Matching a required minimum direct gap within crystals of space group Cmcm that contain chlorine

Which of 8 crystals of space group Cmcm that contain chlorine has a minimum direct gap of 4.67 eV, to within 0.10 eV? Each candidate is calculated in turn with PBE in GPAW. The candidates are listed below with their mean atomic mass, which is already known.

| candidate | mean atomic mass (u) |
|---|---|
| CsAgCl2 | 77.9 |
| CuBiSCl2 | 75.1 |
| AlCl3 | 33.3 |
| CsKCl2 | 60.7 |
| CsCuCl2 | 66.8 |
| PbBiClO2 | 96.7 |
| CsInCl2 | 79.7 |
| CsNaCl2 | 56.7 |

Among crystals of space group Cmcm that contain chlorine, a higher mean atomic mass has mostly gone with a smaller minimum direct gap in earlier results. The search uses this to pick the next candidate.

The first calculation, for CsKCl2, gives a minimum direct gap of 4.47 eV.

Since this lies below the target, the next candidate is CsNaCl2, with a lower mean atomic mass of 56.7 u. It gives 4.68 eV.

This crystal is therefore the one that was looked for, and no further candidates need checking.